**Screening crystals of four elements for a wanted maximum zone-centre phonon frequency without LO shift**

We are looking for a crystal among 9 crystals of four elements with a maximum zone-centre phonon frequency without LO shift of 118.4 cm⁻¹, give or take 20.0 cm⁻¹. Each candidate is calculated in turn with PBE in GPAW.

For each candidate the mean atomic mass is already available:

```
candidate            mean atomic mass (u)
Ba2ZrSnO6 (P4/mmm)                  58.06
SnPb3Te3Se (P4/mmm)                150.26
MgSn2Se2S (P-3m1)                   75.29
BaNaIn3P4 (P-43m)                   69.85
Al4SbAs2P (Pm)                      51.31
La2BiClF2 (P4mm)                    93.37
MgZnSeS (P3m1)                      50.18
Na4VSbAs4 (I222)                    56.44
Ba2ZrNbO6 (Fm-3m)                   55.48
```

To choose among the candidates, we lean on earlier results for crystals of four elements. In those, a higher mean atomic mass mostly came with a lower maximum zone-centre phonon frequency without LO shift.

1. First up is BaNaIn3P4, with a maximum zone-centre phonon frequency without LO shift of 348.9 cm⁻¹.
2. To bring the value down, we choose a crystal with a higher mean atomic mass, namely La2BiClF2 (93.37 u). The result is 260.4 cm⁻¹.
3. The result is above the target, so we move to a higher mean atomic mass and try SnPb3Te3Se, at 150.26 u. It gives 111.2 cm⁻¹.

This crystal meets the target of 118.4 cm⁻¹ within the tolerance, and the search ends.